We look for a crystal with a minimum direct gap of 2.7 eV within 0.1 eV among 10 films that contain tellurium. Each candidate gets its own PBE calculation in VASP 6.6.1. From earlier calculations we already know the mean nearest-neighbour distance of every candidate. The table collects these values.

```
candidate,crystal structure,film,mean nearest-neighbour distance (Å)
Sb4Te5Se(010),C2/m,8.5 Å,2.78
Tl6TeO6(0001),R-3,11.2 Å,2.17
KNaTe(001),Pnma,4.7 Å,3.14
PbTe(110),rock salt,11.6 Å,3.17
MgZn4Te5(11-20),R3m,4.4 Å,2.61
Hg3TeSe2(010),Imm2,13.6 Å,2.68
ScCuTe2(11-20),P3m1,6.4 Å,2.65
CsLiTeO4(100),I-4,9.1 Å,2.02
InTe(101),I4/mcm,8.3 Å,2.90
BiSb3Te3Se3(010),Cm,4.2 Å,2.68
```

We let earlier results guide the choice: for films that contain tellurium, the minimum direct gap is mostly smaller where the mean nearest-neighbour distance is larger.

The search begins with MgZn4Te5(11-20) and obtains 2.4 eV.

We need a smaller mean nearest-neighbour distance and take Tl6TeO6(0001), with 2.17 Å. It returns 1.7 eV.

The result for Tl6TeO6(0001) moves away from the target, against the rule of thumb, so the mean nearest-neighbour distance is not all that counts. The search continues. We need a smaller mean nearest-neighbour distance and take CsLiTeO4(100), with 2.02 Å. It returns 2.6 eV.

The result satisfies the target 2.7 eV, so the search ends here. It takes three runs.